### Tuning the Poisson's ratio of AlN (wurtzite) by pressure

The question was at which pressure the Poisson's ratio of AlN (wurtzite) reaches 0.2548, within 0.0020. We answered it with PBEsol calculations in Quantum ESPRESSO. Calculations could be set up at 0, 2, 4 and 8 GPa and at no other settings.

We started at 0 GPa, which gave 0.2509. After the first run at the end of the range gave too low a value, the only settings left were on one side of it. We ran 2 GPa next. The result was 0.2585. The search ended without a match. The target of 0.2548 lay between the results for 0 GPa and 2 GPa, which are adjacent settings, yet both missed the tolerance. 2 GPa came closest at 0.2585. Linear interpolation put the target at about 1.0 GPa.